Among 10 crystals that contain sodium, the aim was a density of 2.229 g/cm³ to within 0.200 g/cm³. Each candidate was calculated in turn with PBEsol in VASP.

For guidance, the mean atomic mass was already available for every candidate, as listed.

| candidate | structure | mean atomic mass (u) |
|---|---|---|
| NaNi2 | cubic Laves | 47 |
| NaSbTe2 | P3m1 | 100 |
| NaLiBi2Te4 | I-4m2 | 120 |
| Na3NbO8 | I-42m | 24 |
| RbNaSeO4 | P-3m1 | 36 |
| Na6LiAgS4 | C2/m | 32 |
| Na4Cr2NiPdF14 | C2/m | 29 |
| BaNa4S2Br2 | P4/mmm | 50 |
| NaLi3O4 | C2/m | 13 |
| NaTlTe2 | I-4m2 | 121 |

In earlier results for crystals that contain sodium, the density was mostly higher when the mean atomic mass was higher. The candidates were chosen with this in mind. For the first candidate, NaNi2, the density came out as 5.734 g/cm³. The value exceeded the target, so we moved to a lower mean atomic mass and took NaLi3O4 (13 u), which gave 2.361 g/cm³. This was the crystal the search had been looking for, found after two runs.